Tuning of SrF2 (fluorite) toward a target minimum direct gap by means of the biaxial strain in the (001) plane

The aim is to identify the biaxial strain in the (001) plane for which the minimum direct gap of SrF2 (fluorite) equals 6.790 eV to within 0.010 eV. This is addressed by calculations with VASP at the PBE level. The set of settings for which runs are possible is limited to 0, +0.5, +1 and +1.5 %.

A first run at 0 % gives 6.848 eV. With the first run placed at the extreme setting and its value too high, all remaining candidates lay on one side. Of these, +1 % was calculated next and yielded 6.720 eV.

A linear estimate from the last two runs places the target at about +0.45 %. The calculation is therefore performed at +0.5 %, the closest available setting, and yields 6.785 eV. This is within the tolerance of the target, 6.790 eV, and the search was ended after three runs.